Goal: find the share of Ga replaced by Al at which the mean nearest-neighbour distance of Ga3In3As4P2 (C222) is 2.4986 Å, give or take 0.0004 Å. The calculations are done with PBE in VASP. Only a fixed set of settings is available for runs, namely 0, 33.3, 66.7 and 100 %.

The first result, at 33.3 %, is 2.5019 Å. The value is too high, but one run does not show the direction. We try 0 % next and get 2.5085 Å.

Wrong direction. We go to the other side instead, at 66.7 %, and get 2.4985 Å. This is close enough to the target of 2.4986 Å, which ends the search after three runs. An interpolation between the runs puts exactly 2.4986 Å at roughly 65.7 %.